The aim is to find, among 8 crystals with the Heusler structure, one whose minimum optical phonon frequency comes to 124.2 cm⁻¹, within 3.0 cm⁻¹. I ran MACE-MPA-0 in MACE 0.3.16 for one candidate at a time.

Each candidate's mean nearest-neighbour distance is known from earlier calculations and is given in the following table.

| candidate | mean nearest-neighbour distance (Å) |
|---|---|
| NiPd2Sn | 2.7176 |
| Al2CoRu | 2.5400 |
| LiGa2Ni | 2.5592 |
| NaLi2Pb | 3.0615 |
| LiCdAg2 | 2.8722 |
| Ni2PdSn | 2.6364 |
| LiCo2Sn | 2.5808 |
| TaRuGe2 | 2.7242 |

Among crystals with the Heusler structure, the earlier calculations mostly pair a larger mean nearest-neighbour distance with a lower minimum optical phonon frequency. I applied this rule only to crystals with the Heusler structure when choosing the next candidate.

1. The search began with LiGa2Ni, which gave a minimum optical phonon frequency of 151.3 cm⁻¹.
2. To bring the value down, I turned to a crystal with a larger mean nearest-neighbour distance. That was Ni2PdSn, at 2.6364 Å, which gave 130.7 cm⁻¹.
3. The last two results place the target at a mean nearest-neighbour distance of about 2.6608 Å on a straight line. Nearest among the remaining crystals is NiPd2Sn (2.7176 Å), which gave 123.7 cm⁻¹.

The value is close enough to 124.2 cm⁻¹, so this crystal is the one I wanted, found after three runs.